To find the share of Ga replaced by Al that brings the band gap of Ga2O3 (R-3c) to 3.8 eV (within 0.1 eV), I ran a series of r2SCAN calculations in the unnamed plane-wave code. My runs are limited to 0, 25, 50, 75 and 100 %, with nothing in between.

My first run was at 75 %, which gives 5.8 eV. This is above the target, but one run isn't enough to know where to go, so the second run was at 100 %, giving 7.1 eV. Fitting a straight line to the last two points puts the target near 37 %, so I ran the closest available setting, 25 %, and got 4.2 eV. The last step helped but wasn't enough, so I went further to 0 %, which comes out at 3.6 eV. So the search ends without a match. The neighbours 0 % and 25 % straddle 3.8 eV, and neither is close enough. I would report 0 %, which gave 3.6 eV, and note that a linear estimate places the target near 8 %.

Here are all the runs I just described, in the order I made them:

| share replaced (%) | band gap (eV) |
|---|---|
| 75 | 5.8 |
| 100 | 7.1 |
| 25 | 4.2 |
| 0 | 3.6 |